# The defect formation energy of nitrogen vacancies: looking for a target value

Which of 12 nitrogen vacancies has a defect formation energy of 1.9 eV, within 0.1 eV? To find out, the defect formation energy was calculated for one candidate after another with PBE in VASP 6.6.1. The table below lists the maximum shift of a host atom of each candidate, taken from earlier calculations.

```
candidate   crystal structure                                                     defect  max. shift of a host atom (Å)
AlGa3In2N6               P3m1                  N vacancy (site 2 of 6), cell of 35 atoms                            0.3
Sc2GaN3                  Immm                  N vacancy (site 2 of 2), cell of 29 atoms                            0.1
ZrHfTi2N4               I-4m2  N vacancy (next to 2 Hf, 3 Ti and 1 Zr), cell of 31 atoms                            0.1
AlIn3N4                   R3m                  N vacancy (site 3 of 4), cell of 31 atoms                            0.2
AlN                         –                         N vacancy, sheet, cell of 31 atoms                            0.1
YSc6AlN8                 C2/m         N vacancy (next to 5 Sc and 1 Y), cell of 31 atoms                            0.1
Sc2Al3InN6               Amm2                  N vacancy (site 5 of 6), cell of 23 atoms                            0.7
MgHg2N2                 P-3m1                                N vacancy, cell of 34 atoms                            0.2
Al2Ga3InN6               P3m1                  N vacancy (site 1 of 6), cell of 35 atoms                            0.1
YSc2N3                   P2/m                  N vacancy (site 2 of 4), cell of 23 atoms                            0.1
GaInN2                   P3m1                  N vacancy (site 1 of 6), cell of 35 atoms                            0.3
TaNb5N6                  Pmm2                  N vacancy (site 3 of 4), cell of 23 atoms                            0.0
```

The choice of candidates was guided by earlier results for nitrogen vacancies, in which a larger maximum shift of a host atom is mostly accompanied by a lower defect formation energy. For the first candidate, the N vacancy in AlN, the defect formation energy is 3.1 eV. Since the result is too high, I moved to the N vacancy in AlIn3N4, whose maximum shift of a host atom is larger at 0.2 Å, and this gives 1.9 eV. The result is within the tolerance of the target, which means this is the crystal being looked for. The search took two runs.